Determination of the pressure at which MnWSb2 (P-3m1) attains a specified lattice parameter a

Calculations with PBE, carried out in VASP, were used to determine the pressure at which the lattice parameter a of MnWSb2 (P-3m1) equals 4.21 Å within 0.01 Å. Results exist for the settings 0, 1.5, 3 and 4.5 GPa only. Intermediate settings were not computed.

The search begins at 3 GPa, where the result is 3.93 Å. As pressure usually shortens the lattice parameters, and the value obtained so far was too low, the search continued with 1.5 GPa. The result was 4.18 Å.

Continuing in the same direction, the calculation at 0 GPa gives 4.21 Å. The result is close enough to 4.21 Å, so no further runs are needed. The search took three runs.